One candidate at a time, the band gap of 13 crystals of three elements is calculated with PBE+D3(BJ) in the unnamed plane-wave code until one comes to 4.4 eV within 0.2 eV. The table gives the known mean atomic mass for every candidate.

```
candidate                  mean atomic mass (u)
Be2TeS2 (P-4m2)                           41.95
Ba2HfO4 (I4/mmm)                          73.88
BaTiO3 (Amm2)                             46.64
MgH2O2 (P-3m1)                            11.66
RbZnF3 (cubic perovskite)                 41.57
TaCuF3 (cubic perovskite)                 60.30
YPt2S4 (P-3m1)                            86.76
H4C2O (P2_1/c)                             6.29
HgC4F6 (P-1)                              32.97
HCBr3 (P6_3)                              50.55
Sn5Se6S4 (P1)                             79.71
BaBrF (PbFCl type)                        78.74
Mo4Se3S5 (Pm)                             65.08
```

For crystals of three elements, earlier data link a higher mean atomic mass to a smaller band gap in most cases, and this steers the selection. Starting with RbZnF3, the calculated band gap is 3.8 eV. That is too low. The next candidate has a lower mean atomic mass: HgC4F6 (32.97 u), which gives 3.6 eV. Contrary to the rule of thumb, the result for HgC4F6 moves away from the target, so the mean atomic mass is only a rough guide. The search continues. As the value is below the target, MgH2O2 is chosen next for its lower mean atomic mass of 11.66 u. It yields 4.5 eV. The result is close enough to the target, and the search among crystals stops here.